**A search among crystals that contain cadmium for a prescribed effective hole mass**

Objective: one of 13 crystals that contain cadmium with an effective hole mass of 4.9 mₑ, to within 0.1 mₑ. Method: optB88-vdW in CP2K, one candidate per run. Previously calculated minimum direct gaps for all candidates are as follows.

```
candidate          structure  minimum direct gap (eV)
Zn3Cd3Se5S              P3m1                    0.578
Y2CdS4                spinel                    1.111
In2CdS4               spinel                    0.947
La2CdS4               spinel                    0.962
CsLuCdSe3               Cmcm                    2.006
CdGe2Br6               P-3m1                    2.234
CsCdCl3     cubic perovskite                    2.055
Sc2CdS4               spinel                    0.966
CdGe2Cl6               P-3m1                    2.720
CdS              zinc blende                    0.884
Ca2CdSnF8               P4mm                    3.294
CsLuCdTe3               Cmcm                    1.540
CdSe                wurtzite                    0.433
```

Earlier results for crystals that contain cadmium show that a larger minimum direct gap mostly accompanies a larger effective hole mass. This trend guides the choice of candidates.

The first calculation, for CdS, yields 0.3 mₑ. The result is too low. Next is a crystal with a larger minimum direct gap: Ca2CdSnF8, with 3.294 eV. It gives 4.9 mₑ. This crystal meets the criterion. The search ends after two runs.